Finding the pressure that gives Al (P6_3/mmc) a chosen Fermi velocity

For Al (P6_3/mmc), which pressure gives a Fermi velocity of 12.933 ×10⁵ m/s? Within 0.004 ×10⁵ m/s is close enough. Calculations with PBEsol in Elk 10.4.9 will tell. Before these calculations, each crystal structure had been relaxed with r2SCAN. The available settings are 0, 1.5, 3 and 6 GPa. No others can be run.

To begin, we take 1.5 GPa. This yields 12.872 ×10⁵ m/s.

That is too low. A second point is needed to see the trend. At 6 GPa the value is 12.934 ×10⁵ m/s.

That is close enough to 12.933 ×10⁵ m/s. The search stops after two runs.